### Finding a crystal with the wanted maximum gap near the Fermi level among point defects in crystals that contain zinc

Which of 11 point defects in crystals that contain zinc has a maximum gap near the Fermi level of 0.760 eV, within 0.100 eV? We calculate the maximum gap near the Fermi level one candidate at a time with r2SCAN in the unnamed code.

The following table gives the distance to the site's neighbours of the candidates, taken from earlier calculations.

| candidate | crystal structure | defect | mean distance to neighbours (Å) |
|---|---|---|---|
| ZnSiN2 | I-42d | Ga-doped, cell of 40 atoms | 2.0024 |
| Zn2CdHgS4 | P3m1 | Ga-doped, cell of 32 atoms | 2.3944 |
| Zn4BeTe2Se3 | Imm2 | Al-doped, cell of 30 atoms | 2.5647 |
| Zn5CdTeSe5 | Cm | 6.67% Cu | 2.4288 |
| TiZnO3 | R-3 | Sb-doped, cell of 40 atoms | 2.0074 |
| Zn3Al2Se6 | R3 | 16.7% In | 2.7519 |
| ZnAg2SiTe4 | I-4 | Sb-doped, cell of 40 atoms | 2.6398 |
| Zn4Cd2Te3S3 | Cm | Ga-doped, cell of 36 atoms | 2.5383 |
| Mg2Zn2Hg3Te7 | Cm | In-doped, cell of 28 atoms | 2.8969 |
| ZnCd5S6 | P3m1 | P-doped, cell of 36 atoms | 2.4505 |
| CaMgZn4As4 | P2/m | Na-doped, cell of 40 atoms | 2.9755 |

The choice of candidates follows earlier results for point defects in crystals that contain zinc, in which those with a larger distance to the site's neighbours mostly show a smaller maximum gap near the Fermi level. We begin with Ga-doped Zn4Cd2Te3S3 and obtain a maximum gap near the Fermi level of 1.009 eV. This is too high, so we move to a crystal with a larger distance to the site's neighbours: Sb-doped ZnAg2SiTe4, with 2.6398 Å. It gives 0.942 eV. From the last two points, a straight line gave about 2.9155 Å for the distance to the site's neighbours at the target. In-doped Mg2Zn2Hg3Te7, with 2.8969 Å, was nearest among those left and gave 0.686 eV. This is the crystal we look for, and no further candidates are needed.